Finding the share of O replaced by S that gives CdAl2O4 (spinel) a chosen lattice parameter a

Suppose we need the lattice parameter a of CdAl2O4 (spinel) to be 8.62 Å, within 0.09 Å. We find the share of O replaced by S that achieves this by calculating with MACE-MPA-0 in MACE 0.3.16 at one setting after another. Runs were not possible at arbitrary settings. We could use 0, 25, 87.5 and 100 % and no others.

Our first calculation is at 87.5 %. The result is 10.12 Å. The value is too high so far. Since one result says nothing about the direction, we try a second setting, 25 %, and obtain 8.88 Å. Drawing a straight line through the last two results, we expect the target near 12 %. We take the closest setting we can, 0 %, and get 8.45 Å. We were not able to reach the target within the tolerance. It lies between the results for 0 % and 25 %, two neighbouring settings, and no setting exists between them. The best we can report is 0 %, with 8.45 Å. A linear estimate places the target of 8.62 Å at about 10 %.